## Choice of the biaxial strain in the (001) plane for a given minimum direct gap of Zr3TiO8 (I-42m)

Calculations with r2SCAN in VASP are used to find at which biaxial strain in the (001) plane the minimum direct gap of Zr3TiO8 (I-42m) comes to 3.825 eV, within 0.010 eV. The available settings are -0.8, 0, +0.8 and +1.6 %. No other settings can be run.

A first calculation at 0 % yields 3.967 eV.
Too high. A second run at +0.8 % is needed to see the trend. It gives 3.897 eV.
From a straight line through the last two points, the target lies at about +1.62 %. The run at +1.6 % gives 3.822 eV.
The result meets the target of 3.825 eV within the tolerance. The search ends after three runs.